**Finding the right strain along [010] under uniaxial stress for a target volume per atom of AgMo4 (Fmmm)**

For AgMo4 (Fmmm), which strain along [010] under uniaxial stress brings the volume per atom to 16.01 Å³, give or take 0.02 Å³? We find out by running EAM in LAMMPS 22 Jul 2025. Only the settings -1.5, 0, +1.5 and +3 % can actually be computed here.

We start at 0 % and get 16.13 Å³. We are too high at the moment. Recall that stretching a crystal usually gives it more volume. Following that, we try -1.5 % next, which gives 16.02 Å³. That is within the tolerance, so the search ends here after two runs.